Question: which of 9 crystals that contain magnesium has a formation energy of -2.429 eV/atom, within 0.090 eV/atom? We calculate the formation energy one candidate at a time, using PBEsol in Quantum ESPRESSO.

We already have volumes per atom for all candidates from earlier calculations. They are listed below.

| candidate | structure | volume per atom (Å³) |
|---|---|---|
| LaMg2Ni | Cmcm | 21.575 |
| MgSc4MnSe8 | F-43m | 23.935 |
| MgCoO2 | P3m1 | 11.361 |
| MgCoF4 | Cmmm | 11.213 |
| CaMg3CdO5 | Imm2 | 11.111 |
| MgZn2O3 | Cm | 11.826 |
| Mg3CdTe3Se | P4/mmm | 24.933 |
| MgMn4S6 | R-3 | 15.357 |
| MgAg | R-3m | 18.110 |

We pick candidates using earlier results for crystals that contain magnesium. In that group, volumes per atom and formation energies mostly rise together. First up is MgAg, with a formation energy of -0.119 eV/atom. Too high. We move to a smaller volume per atom and try CaMg3CdO5 (11.111 Å³). The result is -2.397 eV/atom. This is the crystal the search was after. It took two runs to find it.